The aim is to determine the biaxial strain in the (0001) plane at which the density of Ge2Sb2Te5 (P-3m1) reaches 6.530 g/cm³ to within 0.010 g/cm³. The question is addressed through calculations with LDA in CP2K 2026.2. Runs were possible at -1.6, -0.8, 0, +0.8 and +1.6 % only, and the discussion below is confined to these settings.

The first calculation, at -0.8 %, gives 6.632 g/cm³. At +0.8 %, the calculation gives 6.524 g/cm³. This setting was selected because the preceding value was too high and because stretching a crystal usually lowers its density. The deviation from the target is within the tolerance. The search is accordingly complete after two runs.